Candidates with a given formation energy from crystals of space group Cm

Among 14 crystals of space group Cm, one with a formation energy within 0.1000 eV/atom of -2.6998 eV/atom is sought. Calculations with LDA in VASP 6.6.1 are run for one candidate at a time. Listed below is the mean nearest-neighbour distance of the candidates, as found in earlier calculations.

\begin{tabular}{lr}
\hline
candidate & mean nearest-neighbour distance (Å) \\
\hline
ScAl4InN6 & 1.9117 \\
Mg7Te5SeS & 2.6242 \\
Sc2Cd3SiO8 & 1.9686 \\
HfTi2WO8 & 1.8889 \\
Ge2Sb2Se5 & 2.6661 \\
Ta2W2Mo2As5P & 2.5145 \\
La3LuO6 & 2.2792 \\
Ga5SbTe5Se4 & 2.5575 \\
Ge2BiSbTe5 & 2.8605 \\
Ge2Sb2SeS4 & 2.5765 \\
Sc2SiGeO7 & 1.7429 \\
Ti2RuWO8 & 1.8681 \\
TaSiGe & 2.6737 \\
Bi5SbTe5Se4 & 2.9381 \\
\hline
\end{tabular}

Earlier results for crystals of space group Cm show that those with a larger mean nearest-neighbour distance mostly have a higher formation energy. This guides the choice of candidates. The search begins with Ga5SbTe5Se4, which gives -0.2550 eV/atom. With the result too high, Ti2RuWO8 follows, having a smaller mean nearest-neighbour distance of 1.8681 Å. It gives -2.6381 eV/atom. This is the crystal that was looked for, so the search ends here.